At which pressure does InSbSe3 (R3m) have a volume per atom of 21.9 Å³? A deviation of up to 0.1 Å³ is accepted. The search uses PET-OMAD-S calculations run in UPET 0.3.1. Runs are possible only at the following settings: 0, 2, 4 and 8 GPa.

The search starts at 0 GPa. The result is 24.3 Å³. The last result was too high. It follows from physics that pressure lowers the volume per atom. The search accordingly proceeds to 4 GPa. The run gives 22.9 Å³. A linear estimate from the last two runs gives about 6.9 GPa. The closest setting available is 8 GPa. The run there gives 21.9 Å³. The condition is fulfilled. No further runs are needed.